The target is a volume per atom of 26.1 Å³, within 0.7 Å³, among 10 crystals of space group I-4m2. Each candidate's volume per atom is calculated in turn with r2SCAN+rVV10 in VASP. The table gives the known mean atomic mass of each candidate.

| candidate | mean atomic mass (u) |
|---|---|
| Ge2CO2 | 38 |
| ZrNbGe2O8 | 38 |
| Al2Ga2B3As7 | 54 |
| Si2CO2 | 20 |
| TlAgTe2 | 142 |
| TaCoNiSi2 | 71 |
| Cd5Te3Se2 | 110 |
| Al3SbAs2 | 59 |
| In3As2P | 88 |
| Sn2CO2 | 56 |

The choice of candidates rests on earlier results for crystals of space group I-4m2: those with a higher mean atomic mass mostly have a larger volume per atom.

First candidate: Cd5Te3Se2, giving 32.2 Å³.

Too high. I moved to a lower mean atomic mass with In3As2P (88 u), which gives 27.3 Å³.

The linear estimate from the last two results is a mean atomic mass of about 83 u. The closest remaining candidate is TaCoNiSi2, at 71 u, giving 12.5 Å³.

No crystal was found. Given the results so far and the rule that set the order of the search, the window for the mean atomic mass is 71 u to 88 u. None of the remaining candidates lies in that window. The closest result: In3As2P, with 27.3 Å³.